Ba2LaNbO6 (C2/m) and the biaxial strain in the (001) plane needed for a target in-plane stress

We look for the biaxial strain in the (001) plane that brings the in-plane stress of Ba2LaNbO6 (C2/m) to −1.363 GPa, within 0.300 GPa, using PET-OMAD-S+D3(BJ) calculations in UPET 0.3.1. Only the settings -2, -1, +1 and +2 % are available for calculation.

We start at −2 % and obtain −2.809 GPa. So far the result is too low, and physics points the way: more stretching needs more tensile stress. The search therefore tries +1 % and obtains 1.419 GPa. Fitting a straight line to the last two runs, we expect the target at about −1.0 %. The run at −1 %, the nearest setting, returns −1.268 GPa. That meets the target of −1.363 GPa within the tolerance, so no further runs are needed.